**Locating a specified ionisation energy among sheets that contain zirconium**

Objective: identify which of 8 sheets that contain zirconium has an ionisation energy of 5.937 eV, within 0.040 eV. The ionisation energy is calculated with LDA in GPAW, one candidate at a time. The crystal structures were relaxed beforehand with a different method, r2SCAN+D3(BJ).

For each candidate, band gap is already available from earlier calculations:

```
candidate	form	band gap (eV)
ZrPbBr6	2 layers	2.6
ZrSe3	single layer	0.4
ZrHfSe3S	3 layers	0.4
Zr2Hf3S10	2 layers	0.9
ZrHf2Se4S2	2 layers	0.6
ZrHfSe2S2	single layer	0.6
ZrSn3S8	single layer	0.6
Zr2Se3S	single layer	0.4
```

Guide for sheets that contain zirconium: a larger band gap mostly means a higher ionisation energy, according to earlier results.

Starting with ZrSe3, the calculated ionisation energy is 5.438 eV.

To raise the value, a crystal with a larger band gap is taken: Zr2Hf3S10, at 0.9 eV. Its result is 6.560 eV.

The last value is too high. Moving to a smaller band gap, the next candidate is ZrHf2Se4S2, with 0.6 eV. It gives 5.931 eV.

This crystal meets the target of 5.937 eV within tolerance. The search ends after three runs.